Given 13 crystals of space group Pnma, we look for one whose density equals 4.43 g/cm³ within 0.20 g/cm³, calculating candidates one by one with PBE+D3(BJ) in VASP. The candidates and their known mean atomic masses:

```
candidate	mean atomic mass (u)
Bi	208.98
TiSi	37.98
RuP	66.02
BaZrS3	64.95
SnSe	98.84
BiSI	122.65
GeSe	75.80
Ni2Si	48.49
RhSi	65.50
PtGe	133.86
SnS	75.38
GeS	52.34
NiSi	43.39
```

The choice is guided by a trend seen in earlier results for crystals of space group Pnma: a higher mean atomic mass mostly comes with a higher density.

A first calculation, for GeS, yields a density of 4.07 g/cm³.

The result falls short of the target. We therefore choose BaZrS3, whose mean atomic mass is higher (64.95 u), and obtain 4.38 g/cm³.

The search therefore ends with this crystal.